This entry records a search among 9 crystals of space group Fm-3m for one with a band gap of 3.11 eV, to within 0.05 eV. Candidates are calculated one after another using TASK in GPAW 26.7.0. Structural relaxation was carried out separately, with PBEsol, before the present calculations.

The candidates and their known values of the mean atomic mass are listed below.

```json
[
  {"candidate": "Na2PtCl6", "mean atomic mass (u)": 50},
  {"candidate": "Ca2ZrTiO6", "mean atomic mass (u)": 32},
  {"candidate": "ZrTiPb2O6", "mean atomic mass (u)": 65},
  {"candidate": "Ba2ZrPbO6", "mean atomic mass (u)": 67},
  {"candidate": "Ba2ZrTiO6", "mean atomic mass (u)": 51},
  {"candidate": "Cs2TiCl6", "mean atomic mass (u)": 58},
  {"candidate": "Sr2ZrTiO6", "mean atomic mass (u)": 41},
  {"candidate": "Cs2SnI6", "mean atomic mass (u)": 127},
  {"candidate": "Rb2PtCl6", "mean atomic mass (u)": 64}
]
```

In earlier work on crystals of space group Fm-3m, crystals with a higher mean atomic mass have mostly shown a smaller band gap. The next candidate is chosen with this in mind. The first calculation, for ZrTiPb2O6, yielded 3.27 eV. Too high. Following the rule of thumb, Ba2ZrPbO6 was chosen next for its higher mean atomic mass of 67 u, and it gave 3.12 eV. The result matches the target of 3.11 eV, so this is the crystal that was looked for. The search took two runs.